**Searching crystals that contain magnesium for a chosen longitudinal speed of sound**

We search among 11 crystals that contain magnesium for one with a longitudinal speed of sound of 5.583 km/s. A difference of 0.200 km/s is allowed. Each candidate is calculated in turn with MACE-MPA-0 in MACE 0.3.16.

We start from the mean atomic mass, which is known for all candidates:

| candidate | structure | mean atomic mass (u) |
|---|---|---|
| SrMgCuP2 | P3m1 | 47.48 |
| MgSc2O4 | R3m | 25.46 |
| Mg4SiSnO8 | P3m1 | 26.57 |
| BaSrMg4Bi4 | P-3m1 | 115.81 |
| CaMg2Ni3H9 | P-3m1 | 18.26 |
| MgNiO2 | P-3m1 | 28.75 |
| MgZn2HgSe4 | Pmm2 | 83.94 |
| MgTa2O6 | C2/m | 53.58 |
| MgTiO3 | C2/m | 24.03 |
| MgZn4CdO6 | P2/m | 41.19 |
| LiMgPt4 | P-6 | 135.26 |

We choose the next candidate with a rule from earlier results. For crystals that contain magnesium, the longitudinal speed of sound is mostly lower when the mean atomic mass is higher.

1. The first candidate is MgNiO2. Its longitudinal speed of sound comes out as 7.919 km/s.
2. This is too high. So we pick a crystal with a higher mean atomic mass: MgZn2HgSe4, with 83.94 u. It gives 3.714 km/s.
3. A linear estimate through the two most recent results gives a mean atomic mass of about 59.41 u. Of the candidates still available, MgTa2O6 lies nearest at 53.58 u, and its result is 4.994 km/s.
4. Linear estimate puts the mean atomic mass at about 39.61 u, so MgZn4CdO6 (41.19 u) is next. It gives 5.969 km/s.
5. The straight line through the last two results reaches the target at a mean atomic mass of about 46.10 u, and SrMgCuP2 (47.48 u) is closest among those left. It gives 5.150 km/s.

After five runs, the search stops. The results and the search rule point to a mean atomic mass between 41.19 u and 47.48 u. None of the remaining candidates lies there. The nearest value came from MgZn4CdO6: 5.969 km/s.